Finding the biaxial strain in the (0001) plane at which GaAlN2 (P3m1) reaches a set in-plane stress

This search varies the biaxial strain in the (0001) plane for GaAlN2 (P3m1). The target in-plane stress is 3.904 GPa, within 0.900 GPa. Each run is a calculation with PBEsol in VASP. Calculations can be done at -2, -1, +1 and +2 % and at no other setting.

At +2 %, the first run gives 8.255 GPa. The value so far is too high. Since more stretching needs more tensile stress, the next setting is -1 %. It gives -4.632 GPa.

Drawing a straight line through the last two results points to about +1.0 %. The next run is at +1 %, the nearest possible. It gives 4.296 GPa. The result is close enough to the target. No further run is needed.